Which of 14 crystals of three elements has a minimum direct gap of 2.08 eV, within 0.20 eV? We calculate the minimum direct gap with HSE06 in the unnamed plane-wave code, one candidate at a time. Earlier calculations give the formation energy of each candidate, listed in the table below.

```
candidate  structure  formation energy (eV/atom)
ScTaO4          P2/c                     −3.3493
MgWO4           P2/c                     −2.4531
CdWS4         I4_1/a                     −0.4435
ScCrO3           R3c                     −3.0255
AlIn3N4        P-43m                     −0.2669
NbInO4          P2/c                     −2.3291
BaSr3O4        Pm-3m                     −2.6705
InAuS2         I-42d                     −0.3759
Cd2SiO4       I4/mmm                     −1.6431
Sr2MgSb2      Cmc2_1                     −1.0701
Mg6Se5S         C2/m                     −1.4279
InPF6            R-3                     −2.5723
Ca2SF2         P-3m1                     −3.3444
SrCd2O3         Cmmm                     −1.4058
```

For crystals of three elements, a higher formation energy mostly goes with a smaller minimum direct gap, according to earlier results. This helps us decide which candidate to try.

The first candidate is Ca2SF2, and its minimum direct gap comes out as 4.79 eV.

The result is above the target. We therefore pick a crystal with a higher formation energy, Cd2SiO4 (−1.6431 eV/atom), and get 3.71 eV.

That is too high, so the next candidate should have a higher formation energy: CdWS4, with −0.4435 eV/atom. It gives 1.99 eV.

We are within the tolerance now, so the search stops here with this crystal after three runs.